Chlorine-doped crystals: screening by change in volume per atom

The question here is which of the 11 chlorine-doped crystals comes to a change in volume per atom of 0.265 %, to within 0.040 %. Calculations are done one candidate at a time, with rVV10 in the unnamed code. Values of distance to the site's neighbours from earlier calculations are listed for every candidate below.

```
candidate    crystal structure                                                               defect  mean distance to neighbours (Å)
Pt5Te2Se8                 C2/m                                           Cl-doped, cell of 30 atoms                           2.6935
Sn2SeS                  Pmn2_1                                           Cl-doped, cell of 32 atoms                           2.9614
Sb2Te2Se                  R-3m                                           Cl-doped, cell of 35 atoms                           3.0347
Pt2Sn3S10                 C2/m                                           Cl-doped, cell of 45 atoms                           2.8009
Sb2TeSe2                   R3m                                           Cl-doped, cell of 35 atoms                           3.1620
WTeSe                   P6_3mc                                           Cl-doped, cell of 24 atoms                           2.5792
PdS2                      Pbca                                           Cl-doped, cell of 24 atoms                           2.5874
W3MoS8                   P-6m2                                           Cl-doped, cell of 36 atoms                           2.5623
Sc2GeTe2Se2                R3m                                           Cl-doped, cell of 28 atoms                           2.6849
Ta2MoTe2Se4               P3m1                                           Cl-doped, cell of 36 atoms                           2.5081
SnS                       Pnma  Cl-doped, +2.4% biaxial strain in the (100) plane, cell of 32 atoms                           2.9720
```

For chlorine-doped crystals, earlier results link a larger distance to the site's neighbours to a larger change in volume per atom in most cases, so candidates were chosen with this in mind.

The first candidate is Cl-doped Ta2MoTe2Se4, with a change in volume per atom of -1.944 %.

As the result falls short of the target, the next candidate has a larger distance to the site's neighbours. Cl-doped Sb2TeSe2 (3.1620 Å) yields 1.004 %.

On a linear estimate the target corresponds to a distance to the site's neighbours of about 2.9981 Å. Among those left, Cl-doped SnS lies closest with 2.9720 Å. Its result is 0.276 %.

The search ends with this crystal, whose result is within the tolerance.